## Picking one of the films with (11-20) faces by its electron affinity

We search 10 films with (11-20) faces for an electron affinity of 4.248 eV, allowing a deviation of 0.030 eV. The calculations, one candidate at a time, use SCAN in VASP. The crystal structures used here had been relaxed beforehand with PBE. For every candidate the band gap is known from earlier calculations, and the table below summarises these values.

\begin{tabular}{lrrr}
\hline
candidate & crystal structure & film & band gap (eV) \\
\hline
GeTe(11-20) & – & 13 Å, Ge at the surface & 0.7 \\
RhAgO2(11-20) & R-3m & 6.2 Å & 0.4 \\
BeSnAs2(11-20) & R3m & 4.0 Å & 0.9 \\
MgCdSe2(11-20) & P3m1 & 8.6 Å & 2.4 \\
CdHgTeSe(11-20) & R3m & 6.8 Å & 1.2 \\
Al2InAs3(11-20) & P3m1 & 8.3 Å & 1.4 \\
ZnCdBrN(11-20) & R3m & 6.9 Å & 0.7 \\
LaLu2ScO6(11-20) & – & 8 Å, Sc at the surface & 3.2 \\
GaInN2(11-20) & – & 7 Å, Ga at the surface & 1.0 \\
Al2In3As4P(11-20) & R3m & 6.3 Å & 0.7 \\
\hline
\end{tabular}

Since earlier results for films with (11-20) faces show that those with a larger band gap mostly have a smaller electron affinity, we let the band gap guide our choice.

As a first candidate we take ZnCdBrN(11-20), which gives 4.688 eV. Because the value is above the target, we look for a larger band gap and take CdHgTeSe(11-20) (1.2 eV). Its result is 4.261 eV. That makes this crystal the one sought, and no further candidates need to be checked.